For LaB6 (Pm-3m), we look for the biaxial strain in the (001) plane at which the density equals 4.47 g/cm³ within 0.02 g/cm³. Each run uses PET-OMat-S in UPET 0.3.1. The setting must come from the list -1.5, 0, +1.5 and +3 %, as these are the only values at which a run is possible.

At 0 %, the starting point, the calculation yields 4.72 g/cm³.
The value so far is too high. Since stretching a crystal usually lowers its density, the next run moves to +3 %, which gives 4.47 g/cm³.
With this value inside the tolerance, the search stops. It takes two runs in all.